Setting share of Sn replaced by Si to reach a chosen entropy at 298 K in Sn (diamond)

The entropy at 298 K of Sn (diamond) is to be brought to 30 J/(K·mol of atoms), within 1 J/(K·mol of atoms), by adjusting the share of Sn replaced by Si. All runs use PET-OMAD-S in UPET 0.3.1. The admissible settings are limited to 0, 12.5, 62.5, 75 and 100 %.

The first run, at 75 %, gives 26 J/(K·mol of atoms). Since the value is too low and the direction is not yet known, 12.5 % is tried next. The result is 43 J/(K·mol of atoms). On a linear estimate from the last two runs, about 60 % is required. The run at 62.5 %, closest to this, gives 30 J/(K·mol of atoms). The target is thereby reached within the tolerance, which ends the search after a total of three runs.